## Finding the strain along [0001] under uniaxial stress that gives Ti2SnC (P6_3/mmc) a chosen transverse strain

Using PBEsol in ABINIT, we look for the strain along [0001] under uniaxial stress that brings the transverse strain of Ti2SnC (P6_3/mmc) to 0.43 %, within 0.04 %. Keep in mind that the settings are fixed in advance. Only -2, -1, +1 and +2 % can be used.

As a starting point, we take -1 %. The result is 0.22 %. We know that a crystal that is stretched in one direction usually shrinks across it. With the current value too low, this points to -2 % as the next setting, which gives 0.44 %. That is close enough to 0.43 %, and no further runs are needed. For exactly 0.43 %, interpolation between the runs gives a setting of about -1.95 %.